## Matching a required bulk modulus within crystals that contain aluminium

We search 14 crystals that contain aluminium for a bulk modulus of 120.80 GPa within 6.00 GPa, running PBEsol in the unnamed code on one candidate after another. Earlier calculations supply the formation energy for every candidate. The table collects these values.

```
candidate	structure	formation energy (eV/atom)
Al3Fe2Ni3	Amm2	-0.4469
ZrHf3Al2C2	P3m1	-0.7281
Ti4Al3	P6/mmm	-0.3647
AlGaIn4P6	Cm	-0.2859
AlGa3SbAs2P	Cm	-0.2862
Sc4AlGaN6	C2/m	-1.5556
Al2Cu2S3O	Pm	-0.9902
AlGaS3	R3c	-0.8481
AlCu2Sn3	Fmm2	0.0071
Al2Ag2TeSe3	C2	-0.4944
TiAl2Ru3	P-3m1	-0.7208
TiAlN2	P4/mmm	-1.4848
ZrNb3Al2C2	P3m1	-0.6198
Al2In4P3N3	Cm	-0.2090
```

Within crystals that contain aluminium, a higher formation energy mostly means a lower bulk modulus, as earlier results show. This trend steers the selection.

The first calculation, for ZrNb3Al2C2, returns a bulk modulus of 170.89 GPa. Too high. The next choice is AlGaIn4P6, with a higher formation energy of -0.2859 eV/atom, and it returns 72.54 GPa. The linear estimate from the last two results points to a formation energy near -0.4497 eV/atom. We take Al3Fe2Ni3 (-0.4469 eV/atom), the nearest of those left, and get 176.90 GPa. The straight line through the two latest results hits the target near a formation energy of -0.3604 eV/atom. Ti4Al3, at -0.3647 eV/atom, is the nearest remaining choice and returns 122.47 GPa. This crystal fits the target of 120.80 GPa, and the search stops here.